The search described here concerns the biaxial strain in the (001) plane at which the minimum direct gap of LaCN2Cl (P2_1/m) attains 3.667 eV, allowing a deviation of 0.006 eV. It relies on calculations with vdW-DF, run in SIESTA 5.4.2. The atomic positions and cell shapes were taken from earlier relaxations carried out with PBEsol. Calculations can be performed only at the following settings: -3.6, -2.4, -1.2 and 0 %.

The first run, at -1.2 %, gives 3.597 eV. The value falls short of the target, but one run gives no indication of the direction to take. A second run at -3.6 % gives 3.681 eV. The target is enclosed by the values obtained at -3.6 % and -1.2 %. A run at -2.4 %, situated between the two, produces 3.667 eV. This agrees with the target within the tolerance, so no further calculation is required.